# Finding the pressure at which MgZr2Hf (Pmm2) reaches a target density

The density of MgZr2Hf (Pmm2) is to reach 7.83 g/cm³, within 0.04 g/cm³, by a suitable choice of pressure. Calculations with PET-MAD-S 1.6 in UPET find it. The available settings are limited to 0, 2, 4, 6 and 8 GPa.

We begin at 2 GPa and obtain 7.32 g/cm³. So far the result is too low, and pressure raises the density. This points to 4 GPa, which gives 7.50 g/cm³. A linear estimate gives about 7.7 GPa. The nearest setting that can be run is 8 GPa. It gives 7.84 g/cm³. This matches 7.83 g/cm³ within the tolerance, which ends the search.